### Search among oxygen-doped crystals that contain nitrogen for a target maximum gap near the Fermi level

This search goes through 11 oxygen-doped crystals that contain nitrogen to find a maximum gap near the Fermi level of 1.90 eV within 0.10 eV. The calculations use PBEsol in GPAW, one candidate at a time.

Previous calculations give the distance to the site's neighbours of all candidates. They are shown in the following table.

| candidate | crystal structure | defect | mean distance to neighbours (Å) |
|---|---|---|---|
| Si2GeN4 | P2_1/m | O-doped, cell of 28 atoms | 1.89 |
| Si3Ge3N8 | Pm | O-doped, cell of 28 atoms | 1.88 |
| Zr3Si3N8 | R3 | O-doped, cell of 28 atoms | 1.99 |
| SrSi6N8 | Imm2 | O-doped, cell of 30 atoms | 1.69 |
| Si3N4 | I-43d | O-doped, cell of 28 atoms | 1.83 |
| BN | zinc blende | O-doped, cell of 54 atoms | 1.65 |
| Ge3Sn3N8 | R3 | O-doped, cell of 28 atoms | 2.04 |
| Ge3N4 | Fd-3m | O-doped, cell of 28 atoms | 2.06 |
| ScInN2 | P4/mmm | O-doped, cell of 32 atoms | 2.33 |
| AlN | rock salt | O-doped, cell of 32 atoms | 2.10 |
| Ge5SnN8 | R-3m | O-doped, cell of 28 atoms | 2.11 |

Earlier results are available for oxygen-doped crystals that contain nitrogen. They show that the maximum gap near the Fermi level mostly falls as the distance to the site's neighbours rises, so a larger distance to the site's neighbours points to a smaller maximum gap near the Fermi level. This guides the selection.

For O-doped Ge3N4, the first candidate, the maximum gap near the Fermi level is 1.61 eV. This result is too low, so the next candidate should have a smaller distance to the site's neighbours. It is O-doped Ge3Sn3N8, with a distance to the site's neighbours of 2.04 Å, and gives 0.36 eV. O-doped Ge3Sn3N8 does not follow the rule of thumb, as its result moved away from the target. Other factors besides the distance to the site's neighbours play a role. Since the value is too low, O-doped Si3Ge3N8 is taken next for its smaller distance to the site's neighbours of 1.88 Å. The result is 2.34 eV. From a straight line through the last two results, the target lies at a distance to the site's neighbours of about 1.92 Å. The next candidate is O-doped Si2GeN4, with 1.89 Å. Its result is 1.94 eV. This crystal meets the target within the tolerance. The search is complete.